This search determines the biaxial strain in the (0001) plane that brings the band gap of BiI3 (P-3) to 2.23 eV (tolerance 0.01 eV). Each run is an LDA calculation in CP2K 2026.2. Before the property calculations, each structure was relaxed with PBE+D3(BJ). Runs are available only at 0, +1.2, +2.4 and +3.6 %.

A first calculation at +1.2 % yields 2.21 eV. This is too low, and one run does not show which way to go, so a second run is made at +2.4 %. It gives 2.18 eV. A straight line through the last two runs reaches the target at about +0.4 %. The nearest available setting, 0 %, gives 2.23 eV. The value falls inside the tolerance, and the search ends here.